Calculations with PET-MAD-S 1.6 in UPET 0.3.1 are used to find, among 14 films with (110) faces that contain molybdenum, one whose surface energy equals 3.031 J/m² within 0.050 J/m². One candidate is calculated at a time. Values of mean nearest-neighbour distance from earlier calculations are available for all candidates and are shown here.

```
candidate,crystal structure,film,mean nearest-neighbour distance (Å)
MoC(110),zinc blende,8.2 Å,1.98
MoSi2(110),I4/mmm,13.5 Å,2.54
MoN(110),I4/mmm,8.0 Å,2.01
Ta2W2Mo(110),I4mm,6.8 Å,2.69
WMo6(110),C2/m,8.7 Å,2.56
Mo(110),bcc,8.9 Å,2.63
Nb2WMo2(110),C2/m,12.7 Å,2.66
WMo4(110),I4/m,14.8 Å,2.67
Nb3Mo4(110),C2/m,4.4 Å,2.52
W6Mo(110),C2/m,8.7 Å,2.62
MoAs(110),Pnma,8.9 Å,2.48
WMoSi4(110),C2/m,8.9 Å,2.54
MoB(110),I4_1/amd,6.6 Å,2.01
WMo(110),CsCl type,8.9 Å,2.66
```

For films with (110) faces that contain molybdenum, earlier results indicate that mean nearest-neighbour distance and surface energy mostly rise together. Candidates with a larger mean nearest-neighbour distance are therefore expected to have a higher surface energy.

MoAs(110) is taken first. Its surface energy comes out as 1.976 J/m².

Too low, so the search moves to a larger mean nearest-neighbour distance. Ta2W2Mo(110), with 2.69 Å, gives 3.074 J/m².

With this result the target of 3.031 J/m² is met within the tolerance, and this crystal is therefore the answer.